A target density among crystals that contain rhenium

Which of 12 crystals that contain rhenium has a density of 7.368 g/cm³, to within 0.400 g/cm³? The density is calculated with PBEsol in the unnamed code, one candidate at a time. Below are the candidates and their already known mean atomic mass.

| candidate | mean atomic mass (u) |
|---|---|
| ReO3 (P6_322) | 58.6 |
| La2ReO5 (P4/n) | 68.0 |
| CrReTe6 (P4/m) | 125.5 |
| MnReGe2 (P2_1) | 96.6 |
| Re2Si (P6_3/mmc) | 133.5 |
| ReW6Mo (P2/m) | 173.2 |
| Re3Ge (Pm-3n) | 157.8 |
| Zr2Cr2ReW (C2/m) | 109.4 |
| Y2ReO5 (P4/n) | 55.5 |
| ReGe2 (C2/m) | 110.5 |
| ReO3 (ReO3 type) | 58.6 |
| Zr2V2ReW (C2/m) | 109.1 |

For crystals that contain rhenium, earlier results link a higher mean atomic mass with a higher density in most cases. That trend steers the choice of candidate.

1. Starting with ReW6Mo, the result is 18.534 g/cm³.
2. That is too high, so next comes a crystal with a lower mean atomic mass: La2ReO5, at 68.0 u. It gives 7.878 g/cm³.
3. Above the target, so the search moves to a lower mean atomic mass. ReO3 (P6_322), with 58.6 u, gives 8.599 g/cm³.
4. Against the rule of thumb, ReO3 (P6_322) ends up further from the target. Clearly mean atomic mass is not the only factor. The search goes on. Since the value is too high, Y2ReO5 is chosen for its lower mean atomic mass of 55.5 u. Its result is 7.412 g/cm³.

Having found the crystal that meets the target, the search stops after four runs.